Tuning the volume per atom of BiSb3Te3Se3 (R3m) by biaxial strain in the (001) plane

For BiSb3Te3Se3 (R3m), the volume per atom should reach 29.782 Å³, give or take 0.050 Å³. The setting varied is the biaxial strain in the (001) plane, and each run uses r2SCAN+D3(BJ) in VASP. Runs are available only at the following settings: -2.25, -1.5, -0.75 and 0 %.

A first run at -0.75 % yields 30.092 Å³. Going to -2.25 % is the natural next step, because the value is too high and stretching a crystal usually gives it more volume. The run at -2.25 % gives 29.643 Å³. A linear estimate based on the last two runs suggests -1.79 %. Since -1.5 % is the nearest setting available, that is where the next run goes. It gives 29.870 Å³. Between -2.25 % and -1.5 % there is no available setting, and neither of them comes within the tolerance of the target. The target, 29.782 Å³, still lies between their two results. The closer of the pair is -1.5 %, at 29.870 Å³, and a straight-line estimate places the target at about -1.79 %.